Tuning the density of AlGaIn2O6 (P-6m2) through the biaxial strain in the (11-20) plane

To find the biaxial strain in the (11-20) plane at which AlGaIn2O6 (P-6m2) attains a density of 5.95 g/cm³, within 0.01 g/cm³, we performed a series of SevenNet-l3i5+D3(BJ) calculations with SevenNet 0.13.0. Since runs are possible only at -1.5, 0, +1.5 and +3 %, the answer is restricted to these values.

The search started from +1.5 %, which gives a value of 6.04 g/cm³.

It is known that stretching a crystal usually lowers its density. As the current result was too high, this pointed to +3 % as the next setting, and the run there gave 5.94 g/cm³.

This is close enough to the target of 5.95 g/cm³ to fall within the tolerance, which ended the search.

If one interpolates between the runs, the target of exactly 5.95 g/cm³ is reached near +2.85 %.